Volume per atom of GaP (zinc blende) as a function of share of Ga replaced by B

Goal: the share of Ga replaced by B where GaP (zinc blende)'s volume per atom comes to 18.57 Å³, within 0.50 Å³. Calculations are done with PBE in Quantum ESPRESSO 7.5. The available settings are 0, 25, 50, 75 and 100 %, and no others.

The first run is at 50 %. It gives 15.94 Å³.

This is too low. One run does not show which way to go. So a second run is made at 25 %. It gives 18.30 Å³. The value lies within the tolerance, so we stop.